The question is at which biaxial strain in the (001) plane the mean nearest-neighbour distance of Cs2MnFeS4 (Imm2) reaches 2.501 Å, within 0.001 Å. We answer it with PBE calculations in GPAW. The settings we can actually compute are -3, -2, -1 and 0 %, and no others.

We start at -2 % and get 2.497 Å.

The current value is too low, and stretching a crystal usually moves its atoms apart. So the next run uses -1 %. The result is 2.502 Å.

That lands within the tolerance around the target 2.501 Å, and we stop.